Using PBE in CP2K, we go through 12 crystals that contain silicon one at a time, looking for a minimum direct gap of 3.48 eV within 0.10 eV. Before these calculations, the crystal structures were relaxed with a different method, PBEsol. We start from the known mean atomic mass of each candidate:

```
candidate,mean atomic mass (u)
Hf2SiSnO8 (Immm),53
Si2Ge3SnN8 (Pm),36
SnSiO4 (P6_3),35
Si3N4 (Fd-3m),20
CsSi (I4_1/acd),80
Si3Ge2C5 (R3m),29
ZrSi2O6 (C222),27
Li2SiSnCO7 (P2_1/m),24
NaSi2N3 (Cmc2_1),20
SiO2 (C2),20
ZrSiO4 (P-3m1),31
SiGeN2O (P2_1),29
```

Earlier results give a guide for crystals that contain silicon: when the mean atomic mass is higher, the minimum direct gap is mostly smaller.

1. The first candidate, Si3Ge2C5, comes out at 2.14 eV.
2. The value is too low. Going to a lower mean atomic mass, the next candidate is Si3N4 at 20 u, giving 3.43 eV.

So this is the crystal we wanted, and the search ends here.